In this protocol the thickness of a film with (001) faces is varied until the mean nearest-neighbour distance of BaPb (Cmcm), calculated with AM05 in SIESTA, matches 3.3701 Å within 0.0003 Å. Only the settings 7.2, 9.6, 12 and 14.4 Å are admissible in the runs, which means that the search proceeds over these values alone.

We begin at 7.2 Å, where the calculation yields 3.3457 Å. With the first run placed at the outermost setting and its result below the target, every remaining candidate lies on one side. The next step is 9.6 Å, and it gives 3.3694 Å. The change moved the value toward the target without reaching it. The next run is therefore made further on, at 12 Å, and yields 3.3702 Å. With this value inside the tolerance, the search is complete after three runs.